Among 10 crystals of three elements, I looked for one with a minimum direct gap of 1.74 eV (within 0.07 eV), calculating the candidates one after another with revPBE+D3 in GPAW 26.7.0. The table below lists the volume per atom for each candidate, taken from earlier calculations.

| candidate | structure | volume per atom (Å³) |
|---|---|---|
| GaSBr | Pmmn | 23.195 |
| Zn4SeS3 | P3m1 | 20.003 |
| GeSiC2 | P6_3mc | 11.337 |
| GaAlN2 | Pmc2_1 | 11.220 |
| SiPbC2 | P6_3mc | 14.151 |
| Cd4SeS3 | P3m1 | 25.522 |
| GaAlAs2 | Pmc2_1 | 23.308 |
| SiSnC2 | P6_3mc | 13.221 |
| GaAlP2 | Pmc2_1 | 20.747 |
| ZnSnO2 | P4mm | 16.532 |

The choice of candidates is guided by earlier results for crystals of three elements, in which a larger volume per atom has mostly gone together with a smaller minimum direct gap.

For the first candidate, GaAlN2, the calculated minimum direct gap is 2.87 eV. As the result lies above the target, the search continues with ZnSnO2, where the volume per atom is larger at 16.532 Å³, and obtains 1.67 eV. This is the crystal we were looking for, so the search stops here.